Finding a target minimum direct gap among crystals of space group I4/mmm

Finding which of the 10 crystals of space group I4/mmm has a minimum direct gap of 2.689 eV, within 0.100 eV, meant calculating the candidates one after the other, which I did with SCAN in VASP 6.6.1.

For each candidate, the mean nearest-neighbour distance is known from earlier calculations. Here they are:

| candidate | mean nearest-neighbour distance (Å) |
|---|---|
| Ba4Sb2O | 3.0267 |
| Ca2GeO4 | 1.9884 |
| Ba3In2O6 | 2.2512 |
| Sr2HfO4 | 2.1553 |
| Ba2ZrO4 | 2.2606 |
| Sr2SnO4 | 2.1460 |
| Ba2TiO4 | 2.2116 |
| Sb2SeO2 | 2.4330 |
| Bi2SeO2 | 2.5137 |
| Ba2HfO4 | 2.2493 |

For crystals of space group I4/mmm, earlier results show the mean nearest-neighbour distance and minimum direct gap mostly move in opposite directions: where the mean nearest-neighbour distance is larger, the minimum direct gap is mostly smaller. That guided the choice.

The first candidate was Sr2SnO4, with a minimum direct gap of 3.873 eV. This was too high, which called for a larger mean nearest-neighbour distance. I chose Sb2SeO2 at 2.4330 Å, and the result was 1.167 eV. The last two results, joined by a straight line, point to a mean nearest-neighbour distance of about 2.2716 Å. Among the remaining crystals Ba2ZrO4 is closest, with 2.2606 Å, and it gave 3.782 eV. No match turned up. Based on the rule behind the search and on what we have so far, the mean nearest-neighbour distance of the crystal we are after ought to lie between 2.2606 Å and 2.4330 Å. The untried candidates all fall outside that range, so the search stops here, with Ba2ZrO4 at 3.782 eV as the closest result.